# Finding the share of S replaced by O at which Zn2AlAgS4 (I-42m) reaches a set lattice parameter c

Search over share of S replaced by O for Zn2AlAgS4 (I-42m). Target lattice parameter c: 9.233 Å within 0.100 Å. Each run is an r2SCAN+D4 calculation in the unnamed code. The choice is limited to 0, 25, 50, 75 and 100 %. Runs at other settings are not possible.

The search starts at 0 %, which gives 10.590 Å.

An extreme setting was used for the first run. The value it gave was too high. The search can only move one way from there. 50 % came next. It gave 9.258 Å. The target was 9.233 Å. This result is within the tolerance. No further runs are needed.